This page records a search among 11 crystals of space group Cmmm for a formation energy of -0.7226 eV/atom (tolerance 0.1000 eV/atom). Calculations were done one by one with r2SCAN in VASP 6.6.1.

Earlier calculations already give the mean nearest-neighbour distance for all candidates. Here they are:

```json
[
  {"candidate": "VMo", "mean nearest-neighbour distance (Å)": 2.612},
  {"candidate": "WSi", "mean nearest-neighbour distance (Å)": 2.541},
  {"candidate": "GaMoO4", "mean nearest-neighbour distance (Å)": 1.935},
  {"candidate": "HfVO4", "mean nearest-neighbour distance (Å)": 1.952},
  {"candidate": "Al3Ni2Ru", "mean nearest-neighbour distance (Å)": 2.484},
  {"candidate": "Zn6Te5Se", "mean nearest-neighbour distance (Å)": 2.738},
  {"candidate": "TaWSi4", "mean nearest-neighbour distance (Å)": 2.648},
  {"candidate": "Ca3ZrSn2O9", "mean nearest-neighbour distance (Å)": 2.140},
  {"candidate": "TaNbW4", "mean nearest-neighbour distance (Å)": 2.737},
  {"candidate": "GaMo3", "mean nearest-neighbour distance (Å)": 2.686},
  {"candidate": "NbSi", "mean nearest-neighbour distance (Å)": 2.590}
]
```

I chose the next candidate using a trend from earlier results for crystals of space group Cmmm: where the mean nearest-neighbour distance is larger, the formation energy is mostly higher as well.

First candidate: WSi, with 0.2582 eV/atom. Too high. I moved to Ca3ZrSn2O9, whose mean nearest-neighbour distance is smaller at 2.140 Å, and got -2.7400 eV/atom. By a straight line through the two latest results, the target lies near a mean nearest-neighbour distance of 2.410 Å. So next is Al3Ni2Ru, at 2.484 Å: -0.7382 eV/atom. This is the crystal I was looking for, so the search ends here.